The strain along [11-20] under uniaxial stress is to be found at which La2YAl3O9 (P-3m1) has a volume per atom of 10.91 Å³, within 0.01 Å³. Calculations are done with PBE in the unnamed plane-wave code. No settings other than -0.8, 0, +0.8 and +1.6 % are available for runs.

The first run is made at 0 %. Result: 10.81 Å³.
So far the result is too low. It is known that stretching a crystal usually gives it more volume. The next setting was therefore +1.6 %, which gave 10.91 Å³.
This is within the tolerance of the target, and the search ends.